We want to know the strain along [100] under uniaxial stress at which Ba3HfTi2O9 (Cmmm) has a uniaxial stress of -5.701 GPa, to within 0.500 GPa. The runs below were done with PBE in VASP 6.6.1. Results can be looked up for the settings -2, -1, +1 and +2 %, but not for any intermediate setting.

The first run, at -1 %, gives -2.673 GPa. The value so far is too high. Since more stretching needs more tensile stress, the next run moves to -2 %, which gives -5.466 GPa. This is within the tolerance, so the search stops here.